## Finding the biaxial strain in the (010) plane that gives Ga3InO6 (Cm) the density we want

Our task is to find the biaxial strain in the (010) plane at which Ga3InO6 (Cm) has a density of 5.87 g/cm³, within 0.01 g/cm³. We shall do this by running SevenNet-l3i5 calculations in SevenNet 0.13.0. Runs are possible at -1, 0, +1 and +2 %, and at no other settings in between or beyond these.

The first run, at +1 %, gives 5.78 g/cm³.

With the value currently too low, we can use the fact that stretching a crystal usually lowers its density. This points us to -1 %, which gives 5.95 g/cm³.

Using a linear estimate based on the last two runs, the target should lie at about -0.1 %. We try 0 %, the nearest available setting, which gives 5.87 g/cm³.

That falls within the tolerance, and the search is complete.